We search 14 crystals of four elements for a minimum direct gap of 0.240 eV, within 0.050 eV, calculating one candidate at a time with rev-vdW-DF2 in Quantum ESPRESSO. Earlier calculations give the volume per atom of each candidate:

| candidate | structure | volume per atom (Å³) |
|---|---|---|
| TiPbSeC | R3m | 24.6 |
| GeBiSbTe4 | P2_1/m | 31.8 |
| Ge2SbSe2I3 | Cmcm | 29.8 |
| Ge8Te2Se3S3 | Pm | 23.8 |
| YAlB2N4 | P3m1 | 9.4 |
| NbReW2Te8 | Pmm2 | 25.9 |
| W3MoTe2Se6 | P-6m2 | 21.9 |
| GeSnSb2Te5 | R3m | 31.9 |
| MgHf2GeO6 | R3 | 12.3 |
| Ge2Sb4Te5Se3 | Cm | 29.2 |
| Mo2TeSe2S | Pm | 21.1 |
| WMoSe2S2 | Pm | 19.2 |
| GeBi2Sb2Te7 | P3m1 | 32.6 |
| ZrHfSeS3 | P3m1 | 22.9 |

The choice of candidate follows a pattern seen earlier for crystals of four elements. Where the volume per atom is larger, the minimum direct gap is mostly smaller.

We begin with NbReW2Te8. Its minimum direct gap comes out as 0.636 eV.

This is too high, so a crystal with a larger volume per atom is next: Ge2Sb4Te5Se3, with 29.2 Å³. It gives 0.416 eV.

The last two results, joined by a straight line, reach the target at a volume per atom of about 31.8 Å³. Next comes GeBiSbTe4, the closest left at 31.8 Å³, which gives 0.371 eV.

The result is above the target. We turn to GeBi2Sb2Te7, whose volume per atom is larger at 32.6 Å³, and obtain 0.253 eV.

This crystal is therefore the one sought, and the search ends after four runs.